**Which of the crystals that contain titanium has the wanted Young's modulus**

Which of 13 crystals that contain titanium has a Young's modulus of 223.5 GPa, within 10.0 GPa? The Young's modulus is calculated for one candidate at a time, with PET-OMAD-S in UPET. The table below gives the formation energy for each candidate. The values come from earlier calculations.

| candidate | structure | formation energy (eV/atom) |
|---|---|---|
| HfTiN2 | Pmmn | -1.931 |
| Ti2Nb2MoN5 | Cm | -1.323 |
| Ti2Nb3CN4 | Immm | -1.361 |
| TiN | zinc blende | -1.583 |
| TiRuWC | P-6m2 | -0.377 |
| HfTi3CN3 | R3m | -1.714 |
| TiNbAl4Cu2 | P-4m2 | -0.222 |
| HfTi2VSi8 | Pm | -0.589 |
| TiSi2 | Cmcm | -0.670 |
| TiNbAl12W2 | Pmmm | -0.279 |
| HfTi | P4/mmm | 0.077 |
| TiPd3Si3Ge | Pm | -0.534 |
| TiAlAgIr | F-43m | -0.517 |

Earlier results for crystals that contain titanium help here. In these, the Young's modulus is mostly lower when the formation energy is higher. We begin with TiSi2 and get 238.4 GPa. That is too high. So a crystal with a higher formation energy is next: HfTi2VSi8, with -0.589 eV/atom. It gives 227.1 GPa. This crystal fits. The search stops here.